**Finding the share of Mo replaced by W that gives MoTe2 (single layer) a chosen ionisation energy**

Calculations with HSE06 in VASP 6.6.1 determine the share of Mo replaced by W that brings the ionisation energy of MoTe2 (single layer) to 5.135 eV within 0.010 eV. The structures used had been relaxed with PBEsol. Only the settings 0, 33.3, 66.7 and 100 % are available for runs.

At 66.7 % the value is 5.061 eV. Too low. One run does not show which way to go, so a second run at 0 %: 5.198 eV. The last two runs, joined by a straight line, put the target near 31 %. At 33.3 %, the closest setting available: 5.130 eV. The search is complete after three runs, as this result lies within tolerance.

The runs described above, in order:

```
share replaced (%)  ionisation energy (eV)
66.7                                 5.061
0                                    5.198
33.3                                 5.130
```